# Finding the pressure at which HfTi2NbSi4 (Pmmm) reaches a given change in volume per atom

Which pressure gives HfTi2NbSi4 (Pmmm) a change in volume per atom of -7.0 %, to within 0.2 %? Calculations with PET-MAD-S 1.6 in UPET are used to find out. Consider only 2.5, 5, 7.5 and 10 GPa, since runs at any other setting are not possible here.

The first run, at 7.5 GPa, gives -5.5 %. Since the value is too high and one run does not fix the direction, a second point is taken at 10 GPa. It gives -7.0 %. This lies within the tolerance, and the search ends.